Which of these 10 crystals of space group P-3m1 has a density of 6.7 g/cm³, within 0.2 g/cm³? Each candidate is calculated in turn, with PBE in the unnamed plane-wave code. The mean atomic mass of each candidate is already known:

```
candidate  mean atomic mass (u)
Si3P2                      29.2
Sc7As                      48.7
Mg4CdS3                    38.2
B2Cl3                      25.6
BiSbS4                     76.5
LaAl2Sb2                   87.3
Rh3Ir2                    138.6
LuYO                       93.3
Na6Bi                      49.6
Ti5WC6                     41.3
```

Earlier data on crystals of space group P-3m1 help here. Those with a higher mean atomic mass tend to have a higher density. So the mean atomic mass points to the next candidate.

First candidate: Na6Bi, giving 2.4 g/cm³. The result is below the target. So the next pick is LaAl2Sb2, with a higher mean atomic mass of 87.3 u. It gives 5.2 g/cm³. Too low. Next comes a crystal with a higher mean atomic mass, LuYO (93.3 u). Result: 6.7 g/cm³. The tolerance is met, so this is the crystal we wanted.